Finding a crystal with the right effective hole mass among crystals of three elements

The question here is which of 9 crystals of three elements has an effective hole mass of 0.30 mₑ, within 0.02 mₑ. We calculate the effective hole mass one candidate at a time with LDA in FLEUR. One thing to keep in mind is that the structures were relaxed with r2SCAN+D3(BJ) before these calculations were done.

The table below lists the band gap for each candidate, taken from earlier calculations.

| candidate | band gap (eV) |
|---|---|
| Al2SeS (R3m) | 1.20 |
| BiSI (Pnma) | 1.64 |
| Al2SeS (P-6m2) | 1.13 |
| ZrSn3S8 (P2/m) | 0.41 |
| ZrNCl (R-3m) | 1.71 |
| Zr2Se3S (Cm) | 0.34 |
| SiSeS (P3m1) | 0.58 |
| Mo2Se3S (P-3m1) | 0.48 |
| Sn4TeS7 (P3m1) | 0.64 |

We can use a trend from earlier results: among crystals of three elements, the band gap and the effective hole mass mostly rise together. So when the effective hole mass should be larger, we pick a candidate whose band gap is larger.

We begin with Sn4TeS7. The calculation gives 0.47 mₑ. Too high. Zr2Se3S, whose band gap is 0.34 eV, is smaller in band gap and gives 0.31 mₑ. This result is close enough to 0.30 mₑ, which makes it the crystal we were after.